The pressure at which BaAgBi (P6_3/mmc) reaches a chosen mean nearest-neighbour distance

We look for the pressure that brings the mean nearest-neighbour distance of BaAgBi (P6_3/mmc) to 3.1205 Å, allowing a deviation of 0.0020 Å. Each run uses r2SCAN in VASP 6.6.1. We are restricted to runs at 0, 0.5, 1 and 1.5 GPa.

The first run, at 0 GPa, gives 3.1523 Å.

It is known that pressure usually brings the atoms closer together. Since the value so far is too high, this points the search toward 1 GPa, and that setting gives 3.1307 Å.

The linear estimate from the last two runs is about 1.47 GPa. The closest setting we can use is 1.5 GPa, and there the result is 3.1210 Å.

The search is therefore complete after three runs, with the result within the tolerance.